## Matching a wanted density within crystals of space group C2 that contain sulfur

We are looking among 12 crystals of space group C2 that contain sulfur for one with a density of 2.13 g/cm³, give or take 0.08 g/cm³. Each candidate is calculated separately with PBEsol in VASP 6.6.1.

For all candidates the mean atomic mass is known in advance:

```
candidate,mean atomic mass (u)
Sn2Se3S,84.4
V2ZnCdS7,45.8
MgAl2Se2S2,42.9
Mg3Zn2CdS6,42.4
MgIn2Se2S2,68.0
Li2Ga2Se3S,52.8
MgGa2Se2S2,55.1
Na4SiCS6,27.0
Al2Cu2Te3S,74.5
MgAlInTe2S2,69.3
Zn6Te5S,88.5
Ge2Se3S,69.0
```

In earlier results for crystals of space group C2 that contain sulfur, the density was mostly higher where the mean atomic mass was higher. This tells us which candidate to try next. The first candidate is MgAl2Se2S2, and its density comes out as 3.06 g/cm³. Too high. We move to a lower mean atomic mass and take Na4SiCS6, with 27.0 u, which gives 2.09 g/cm³. So this crystal is the one we were looking for.